**Exercise: choosing from crystals of space group P3m1 that contain sulfur by band gap**

The target was a band gap of 1.015 eV, with a tolerance of 0.060 eV, and the candidates were 13 crystals of space group P3m1 that contain sulfur. Each run used PBEsol+D3(BJ) in GPAW 26.7.0 and covered a single candidate.

From earlier calculations, the mean nearest-neighbour distance was available for all candidates, as shown here.

```
candidate    mean nearest-neighbour distance (Å)
MgZn2SeS2                                 2.3339
Ga8Te2Se3S3                               2.4352
Zn2CdSeS2                                 2.3417
Ga2SeS                                    2.3934
Ga8Se5S3                                  2.4047
Ga4TeSeS2                                 2.4215
Zn3BeS4                                   2.2177
Al4TeSe2S                                 2.4558
CaZn2SeS2                                 2.3679
Zn3HgS4                                   2.3199
Zn2SeS                                    2.3334
Zn4TeSe2S                                 2.3943
NaLiS2                                    2.4092
```

The choice was guided by earlier results for crystals of space group P3m1 that contain sulfur: among them, a larger mean nearest-neighbour distance mostly came with a smaller band gap.

1. A first run was made for Al4TeSe2S, giving 0.311 eV.
2. The value lay below the target, so the search moved to a smaller mean nearest-neighbour distance. For Ga2SeS, with 2.3934 Å, the calculation gave 1.012 eV.

This crystal fell within the tolerance, so the search was complete after two runs.